This search concerned the strain along [100] under uniaxial stress needed for In2SiGeO7 (Cm) to reach a minimum direct gap of 4.41 eV, within 0.01 eV. The minimum direct gap was calculated with HSE06@PBE, using GPAW. These calculations were based on structures that had earlier been relaxed with PBEsol. Runs were possible at -3, -2, -1 and 0 % and at no intermediate or further settings.

The search began at -1 %, which gave 4.31 eV. The value lay below the target, but one run did not indicate the direction of change. A second run at -2 % gave 4.37 eV. A linear estimate from the last two runs put the target at about -2.7 %, so the next run was made at the nearest available setting, -3 %. It gave 4.41 eV. At -3 % the result, 4.41 eV, met the target, so no further runs were needed beyond these three runs.

The table below collects every run from this section, in the order in which they were performed.

| strain (%) | minimum direct gap (eV) |
|---|---|
| -1 | 4.31 |
| -2 | 4.37 |
| -3 | 4.41 |